Target: a minimum direct gap of 2.137 eV, within 0.100 eV. Candidates: 13 crystals of space group R-3. Each is calculated in turn with PBE, using VASP. From earlier calculations, the candidates have the following formation energies:

```
candidate      formation energy (eV/atom)
Li2TaPO6                          -2.3189
Y2AlGaO6                          -2.9752
Sc2AlGaO6                         -2.8847
Ti2SnPbO6                         -2.1598
W3MoO12                           -2.0753
La2AlGaO6                         -2.9935
LaTaPb2O6                         -2.3389
Li2TaNbO6                         -2.6530
La2WO6                            -2.9283
Na2Sr6BiSbO12                     -2.2479
KSbP2O8                           -2.0085
ZnIn2SiO6                         -1.7454
KAuC2N2                           -0.1568
```

For crystals of space group R-3, a higher formation energy has mostly gone with a smaller minimum direct gap in earlier results, and the choice follows this. For W3MoO12, the first candidate, the minimum direct gap is 0.412 eV. To raise the result, the next crystal has a lower formation energy: La2AlGaO6, -2.9935 eV/atom, giving 4.423 eV. Drawing a straight line through the last two results gives a formation energy of about -2.4702 eV/atom. The closest remaining crystal is LaTaPb2O6, at -2.3389 eV/atom, with 2.838 eV. Since the value is too high, the next candidate has a higher formation energy: Ti2SnPbO6, with -2.1598 eV/atom. Result: 2.094 eV. Ti2SnPbO6 meets the target of 2.137 eV with 2.094 eV, after four runs.